The aim is to set the biaxial strain in its plane so that ZrPtSe3S (single layer) reaches a minimum direct gap of 0.93 eV, to within 0.01 eV. Calculations with PBEsol in GPAW are used for this. Only a fixed set of settings is allowed: -1.5, -0.75, 0, +0.75 and +1.5 %.

The first run is at 0 %. It gives 0.96 eV. The result lies above the target, and one run gives no direction. So we also run at +1.5 %, which gives 1.00 eV. Wrong direction. The next run is at -1.5 %, on the other side, and gives 0.90 eV. On a straight line through the last two results, the target lies at about -0.60 %. At -0.75 %, the nearest available setting, we get 0.93 eV. The target is met, so the search finishes.